From 14 films that contain gallium, a crystal with a surface energy of 0.88 J/m², within 0.04 J/m², is to be found. Candidates are calculated singly with MACE-MPA-0+D3(BJ) in MACE 0.3.16. The table below lists the mean nearest-neighbour distance of every candidate, as obtained in earlier calculations.

\begin{tabular}{lrrr}
\hline
candidate & crystal structure & film & mean nearest-neighbour distance (Å) \\
\hline
Ga2PN(100) & Pmn2\_1 & 7.0 Å & 2.00 \\
AlGaInAs3(11-20) & P3m1 & 8.1 Å & 2.48 \\
Ga2In3As3P2(11-20) & R3m & 8.4 Å & 2.47 \\
Al4GaSb5(100) & Imm2 & 8.7 Å & 2.65 \\
GaInSb2(11-20) & R3m & 9.1 Å & 2.69 \\
GaIn2AsP2(010) & Imm2 & 18.4 Å & 2.45 \\
GaInN2(11-20) & R3m & 10.2 Å & 1.97 \\
GaSb(10-10) & wurtzite & 11.4 Å & 2.63 \\
ScGaO3(100) & C2/m & 6.3 Å & 1.90 \\
ScGaN2(11-20) & P3m1 & 6.8 Å & 1.93 \\
Al2Ga2SiO8(001) & C2/m & 7.5 Å & 1.80 \\
LaGaO3(11-20) & R-3c & 5.5 Å & 2.01 \\
Al2Ga3As5(11-20) & R3m & 6.1 Å & 2.43 \\
Ga2O3(10-11) & R-3c & 8.4 Å & 1.86 \\
\hline
\end{tabular}

In choosing among the candidates, use is made of the observation that, for films that contain gallium, a larger mean nearest-neighbour distance mostly goes with a lower surface energy. A surface energy of 1.51 J/m² is obtained for GaInN2(11-20), the first candidate. Too high. A larger mean nearest-neighbour distance is chosen next, that of AlGaInAs3(11-20) (2.48 Å), which yields 0.73 J/m². From a straight line through the two latest results, a mean nearest-neighbour distance of about 2.38 Å is expected. Of the remaining crystals, Al2Ga3As5(11-20) (2.43 Å) is nearest, giving 0.86 J/m². The crystal sought is thus identified after three runs.